Goal: find, among 9 crystals that contain indium, one with a shear modulus of 13 GPa (±1 GPa). Each candidate is calculated in turn with PBE+D3(BJ) in the unnamed plane-wave code.

Here are the candidates with their formation energy, taken from earlier calculations:

```json
[
  {"candidate": "InBi2SbTe4S2 (Pm)", "formation energy (eV/atom)": -0.308},
  {"candidate": "GaInSe2 (C2/m)", "formation energy (eV/atom)": -0.474},
  {"candidate": "Ga3InSe2S2 (P3m1)", "formation energy (eV/atom)": -0.598},
  {"candidate": "InS (C2/m)", "formation energy (eV/atom)": -0.613},
  {"candidate": "In4Te2SeS (Pm)", "formation energy (eV/atom)": -0.389},
  {"candidate": "GaInSe2 (P-3m1)", "formation energy (eV/atom)": -0.493},
  {"candidate": "GaIn3Se4 (Cm)", "formation energy (eV/atom)": -0.485},
  {"candidate": "GaInS2 (P-6m2)", "formation energy (eV/atom)": -0.642},
  {"candidate": "In2SbBr (Cm)", "formation energy (eV/atom)": -0.244}
]
```

For crystals that contain indium, previous calculations show formation energy and shear modulus mostly moving in opposite directions: a higher formation energy, a lower shear modulus. The choice follows from that.

GaInSe2 (C2/m) goes first and gives a shear modulus of 19 GPa.

Too high. A higher formation energy should help, so In2SbBr (-0.244 eV/atom) comes next and yields 8 GPa.

By a linear estimate the target needs a formation energy of about -0.349 eV/atom. I ran In4Te2SeS (-0.389 eV/atom), the nearest remaining, and got 13 GPa.

That is the one, so no further candidates need to be checked.